The question is which of 10 crystals that contain zirconium has an effective electron mass within 0.040 mₑ of 1.272 mₑ. Calculations with PBE in SIESTA are made for one candidate after another.

For each candidate, the band gap is available from earlier calculations. The table that follows gives these values.

\begin{tabular}{lrr}
\hline
candidate & structure & band gap (eV) \\
\hline
ZrHf2O6 & C222 & 4.53 \\
Zr3HfO8 & P1 & 3.58 \\
Sr2ZrPbO6 & P4mm & 0.55 \\
SrZrHfPbO6 & F-43m & 2.94 \\
ZrHf2Pb3O9 & Cmm2 & 2.21 \\
SrZrO3 & cubic perovskite & 3.21 \\
ZrSnO4 & Cmmm & 1.69 \\
BaSrZr2O6 & P4/mmm & 3.12 \\
ZrGeO4 & P-4m2 & 0.84 \\
CaZr2PbO6 & Pmm2 & 3.25 \\
\hline
\end{tabular}

For crystals that contain zirconium, earlier results link band gap and effective electron mass. Those with a larger band gap mostly have a larger effective electron mass. This relation guides the choice. The search starts with Zr3HfO8, which gives 1.587 mₑ. Since the result lies above the target, a crystal with a smaller band gap is taken next: SrZrHfPbO6, at 2.94 eV, which gives 0.381 mₑ. A straight line through the last two points indicates a band gap of about 3.41 eV, and CaZr2PbO6, whose band gap of 3.25 eV is the nearest among the rest, returns 0.910 mₑ. The search closes here without a result. The rule that guided it, applied to the values obtained, calls for a band gap from 3.25 eV to 3.58 eV. No untried candidate lies in that range. Of the crystals computed, Zr3HfO8 came closest, with 1.587 mₑ.